### SiGeSn2 (P-4m2): share of Si replaced by Pb required for a target mean nearest-neighbour distance

The share of Si replaced by Pb is sought at which SiGeSn2 (P-4m2) has a mean nearest-neighbour distance of 2.65 Å, within 0.01 Å, using calculations with PET-OMat-S in UPET. Calculations are available only at 0, 33.3, 66.7 and 100 %.

The first run, at 33.3 %, gives 2.67 Å. This is too high, and a single run does not show which way to go, so a second run is made at 100 %. It gives 2.79 Å. Since the last step went the wrong way, the search turns to 0 %, which gives 2.65 Å. The run at 0 %, with 2.65 Å, meets the target of 2.65 Å.